At which biaxial strain in the (11-20) plane does the minimum optical phonon frequency of ZrB2 (P6/mmm) reach 472.35 cm⁻¹, within 0.70 cm⁻¹? This is answered by calculations with PBEsol in the unnamed code. Runs can be carried out at -2.4, -1.6, -0.8 and 0 %, and at no other setting.

The first run, at 0 %, gives 461.72 cm⁻¹. An extreme setting was used first, and the value it produced is below the target. Because no setting lies further out, the search proceeds inward to -1.6 %, which gives 471.94 cm⁻¹. The target is reached within the tolerance after two runs, and the search ends here.